My target is a density of 6.50 g/cm³ for GaInN2 (P-4m2), with a tolerance of 0.01 g/cm³. I vary the biaxial strain in the (001) plane and calculate each setting with SevenNet-0 in SevenNet. I can only run calculations at the following settings: -3, -2, -1 and 0 %.

My first calculation was at 0 %. The result is 6.38 g/cm³. The value so far was too low. Since stretching a crystal usually lowers its density, I moved to −1 %, on the side this points to, and obtained 6.44 g/cm³. Drawing a straight line through the last two results, I estimate the target at roughly −2.0 %. I ran the closest available setting, −2 %, and got 6.50 g/cm³. With that, the target of 6.50 g/cm³ is met within the tolerance, after three runs in total.

The runs described in this report are summarised below in the order they were made.

```
strain (%)  density (g/cm³)
0                      6.38
−1                     6.44
−2                     6.50
```